For Si2GeC (P-4m2), the Fermi velocity is to be brought to 5.6 ×10⁵ m/s, within 0.1 ×10⁵ m/s, by choice of strain along [100] under uniaxial stress. Each run is a calculation with PBEsol in PySCF. Before these calculations, the structures were relaxed with PBE. The calculations are restricted to the settings -3, -2, -1 and 0 %.

The search begins at 0 %, where the value is 5.0 ×10⁵ m/s.

The first run, made at the end of the available range, gave too low a value. This leaves the settings on one side only. Of these, -2 % is next, and it yields 6.5 ×10⁵ m/s.

A line through the last two points meets the target at about -0.8 %. The run at -1 %, the nearest setting, yields 5.6 ×10⁵ m/s.

The tolerance is met, so no further run is needed.